We search 8 phosphorus-doped crystals for a crystal whose change in volume per atom is −1.95 % to within 0.20 %. Each candidate is calculated separately with r2SCAN+D3(BJ)-ATM, using the unnamed plane-wave code.

Earlier calculations provide the distance to the site's neighbours of all candidates, listed here.

| candidate | crystal structure | defect | mean distance to neighbours (Å) |
|---|---|---|---|
| NbAlO4 | C2/m | P-doped, cell of 48 atoms | 2.27 |
| TaSiC2 | P3m1 | P-doped, cell of 48 atoms | 2.18 |
| Cu2PdO4 | I4_1/a | P-doped, cell of 28 atoms | 2.21 |
| AlN | zinc blende | P-doped, cell of 54 atoms | 2.16 |
| BaRuO3 | P6_3/mmc | P-doped, cell of 30 atoms | 2.06 |
| SnSe2 | CdI2 type | P-doped, cell of 27 atoms | 2.57 |
| Sb2Te2Se | R-3m | P-doped, cell of 35 atoms | 2.61 |
| Bi2TeI | R-3m | P-doped, cell of 32 atoms | 2.73 |

The choice is guided by earlier results for phosphorus-doped crystals, in which a larger distance to the site's neighbours mostly goes with a smaller change in volume per atom. First, P-doped Cu2PdO4 is calculated, with a result of 2.90 %. The result lies above the target, so we pick P-doped Sb2Te2Se, whose distance to the site's neighbours of 2.61 Å is larger. Its result is −1.86 %. This crystal therefore meets the target of −1.95 %, and the search is complete.